**Search for a specified defect formation energy in gallium vacancies**

Using PBE in the unnamed plane-wave code, we calculate the defect formation energy of 12 gallium vacancies one by one until a value of 2.21 eV, within 0.20 eV, is found.

The outward shift of the neighbours of each candidate is known from earlier calculations and is listed below.

| candidate | crystal structure | defect | mean outward shift of neighbours (Å) |
|---|---|---|---|
| ScGa2N3 | P6_3mc | Ga vacancy (site 1 of 2), cell of 47 atoms | 0.228 |
| Ga4In2Sb5P | Pm | Ga vacancy (site 4 of 4), cell of 23 atoms | -0.226 |
| GaP | zinc blende | Ga vacancy, cell of 31 atoms | -0.095 |
| YGaIn2N4 | Cm | Ga vacancy, cell of 31 atoms | 0.368 |
| Y2Ga8Co | P4/mmm | Ga vacancy (site 2 of 3), cell of 32 atoms | -0.031 |
| YGa2N3 | P3m1 | Ga vacancy (site 1 of 2), cell of 23 atoms | 0.292 |
| Ga3InSb2As2 | P3m1 | Ga vacancy (site 2 of 3), +1.6% biaxial strain in the (0001) plane, cell of 31 atoms | -0.256 |
| GaInSbAs | P3m1 | Ga vacancy (next to 4 As), cell of 35 atoms | -0.071 |
| Al2GaInO6 | R3 | Ga vacancy, cell of 39 atoms | 0.182 |
| Sc3AlGa2N6 | Cm | Ga vacancy (site 1 of 2), cell of 35 atoms | 0.281 |
| GaInS3 | R3c | Ga vacancy, cell of 29 atoms | 0.054 |
| AlGa3In2N6 | P3m1 | Ga vacancy (site 1 of 3), cell of 35 atoms | 0.283 |

Earlier results for gallium vacancies show that those with a larger outward shift of the neighbours mostly have a higher defect formation energy. This guides the choice of candidates.

As the first candidate, the Ga vacancy in ScGa2N3 has a defect formation energy of 6.88 eV. Since the result exceeds the target, the next candidate has a smaller outward shift of the neighbours. This is the Ga vacancy in Ga4In2Sb5P (-0.226 Å), which gives 2.26 eV. With a result matching 2.21 eV, this crystal is the one sought, identified after two runs.